## Tuning the shortest interatomic distance of Na (bcc) by pressure

The question is which pressure brings the shortest interatomic distance of Na (bcc) to 2.927 Å, within 0.070 Å. Each run uses PBE in the unnamed code. The search is limited to runs at -1, 0, 3, 15, 30, 50, 75 and 100 GPa.

Run one: 0 GPa, with 3.634 Å.

The current value is too high. As pressure usually brings the atoms closer together, the search steps to 50 GPa and obtains 2.612 Å.

A linear estimate from the last two runs puts the target near 34.6 GPa. The closest setting, 30 GPa, yields 2.762 Å.

A straight line through the last two runs reaches the target at about 8.0 GPa. The nearest available setting, 3 GPa, gives 3.348 Å.

On a straight line through the last two points, the target lies at about 22.4 GPa. A run at the nearest setting, 15 GPa, gives 2.962 Å.

The result lies within tolerance, and the search is complete after five runs.